I search for the share of As replaced by Sb at which the density of AlAs (zinc blende) comes to 4.221 g/cm³, accepting a deviation of 0.030 g/cm³. Each run is an LDA calculation in Quantum ESPRESSO. Only the following settings can be computed: 0, 25, 50, 75 and 100 %.

I start at 50 %, which gives 4.113 g/cm³. Since the result is too low and a single run shows no direction, I add a run at 75 %. It yields 4.239 g/cm³. This satisfies the tolerance, so no further run is needed.